Goal: a change in volume per atom of 2.912 %, within 0.100 %. Candidates: 10 point defects in crystals that contain arsenic. Method: rev-vdW-DF2 in CP2K 2026.2, one candidate per run. Earlier calculations give the distance to the site's neighbours of each candidate:

| candidate | crystal structure | defect | mean distance to neighbours (Å) |
|---|---|---|---|
| Cu3AsSe4 | I-42m | Mo-doped, cell of 32 atoms | 2.40 |
| Al3In2As5 | Imm2 | Se-doped, cell of 30 atoms | 2.68 |
| Ca3Ag3SbAs2 | P-62m | Zn-doped, cell of 54 atoms | 3.19 |
| WAsI | Pm | 25% Nb | 2.86 |
| Al2Ga3SbAs4 | R3m | 8.33% Se | 2.60 |
| Al2Ga2Sb2AsP | Pm | 25% Si | 2.57 |
| AlAs | zinc blende | Cl-doped, cell of 54 atoms | 2.66 |
| AlGaInAs3 | Imm2 | 16.7% Se | 2.68 |
| CdGeAs2 | I-42d | Sb-doped, cell of 40 atoms | 2.70 |
| InAs | zinc blende | 12.5% Pb | 2.80 |

We use a trend from earlier results. In point defects in crystals that contain arsenic, the change in volume per atom is mostly larger when the distance to the site's neighbours is larger.

For Sb-doped CdGeAs2, the first candidate, the change in volume per atom is 1.923 %.

Since the result is too low, we choose a crystal with a larger distance to the site's neighbours. This is WAsI with 25% Nb, at 2.86 Å. Its result is 2.903 %.

This crystal meets the target of 2.912 %. The search ends after two runs.